I looked for the biaxial strain in the (0001) plane that gives Al2SeS (P-6m2) a band gap of 1.43 eV, allowing 0.01 eV either way. The calculations use r2SCAN+D4 in VASP. The geometries come from an earlier relaxation with PBE+D3(BJ). The available runs cover 0, +1.5, +3 and +4.5 % and nothing in between.

Starting at 0 %, I obtain 1.61 eV.

My first run used a setting at one end of the available range, and the value came out too high. That left only the settings on one side. I ran +3 % next, and it gave 1.42 eV.

This lies close enough to the target of 1.43 eV, and I stopped after two runs.